The objective is a minimum direct gap of 1.108 eV for Mg4GaCuO6 (P2/m), to within 0.005 eV, by adjusting the pressure. Each run is an mBJ calculation in VASP 6.6.1. The geometries were taken from an earlier relaxation with PBEsol. Calculations are available only at the following settings: 0, 2, 4 and 8 GPa.

An initial run is made at 0 GPa and gives 1.197 eV. The opening run was placed at the end of the range and returned a value above the target. This leaves candidate settings on one side only. The run at 2 GPa follows and yields 1.160 eV. Drawing a straight line through the two most recent results gives an estimate of about 4.8 GPa. At 4 GPa, the nearest setting available, the value is 1.131 eV.

The last step went in the right direction but not far enough. The next run, at 8 GPa, gives 1.105 eV. This meets the tolerance, and the search is complete after four runs. For reference, interpolation between the runs gives about 7.54 GPa as the setting for exactly 1.108 eV.